We want the biaxial strain in the (0001) plane at which SiSn7 (P3m1) has a mean nearest-neighbour distance of 2.751 Å, to within 0.002 Å. To find it we run PBEsol in VASP at several settings. Only -1.5, -0.75, 0, +0.75 and +1.5 % are available as settings for a run.

The first run, at 0 %, gives 2.743 Å. The value so far is too low. Since stretching a crystal usually moves its atoms apart, the next setting to try is +0.75 %, which gives 2.752 Å. That is close enough to 2.751 Å to count, so the search ends after two runs. Interpolation between our runs puts the exact value of 2.751 Å at roughly +0.667 %.